Tuning the mean nearest-neighbour distance of LiAgO (half-Heusler) by pressure

At which pressure does LiAgO (half-Heusler) have a mean nearest-neighbour distance of 2.181 Å? Tolerance 0.006 Å. Runs use revPBE+D3(BJ) in Quantum ESPRESSO 7.5. Settings are limited to 0, 5, 10 and 20 GPa. Other values cannot be run.

First calculation at 0 GPa gives 2.299 Å. So far the value is too high. We know that pressure usually brings the atoms closer together. That points to 5 GPa, which gives 2.259 Å. From a straight line through the last two results: about 14.7 GPa. Nearest setting, 10 GPa, gives 2.227 Å. By a straight line through the last two points, the target lies at about 17.2 GPa. The run at 20 GPa, the closest setting available, gives 2.177 Å. That is within the tolerance. We stop here.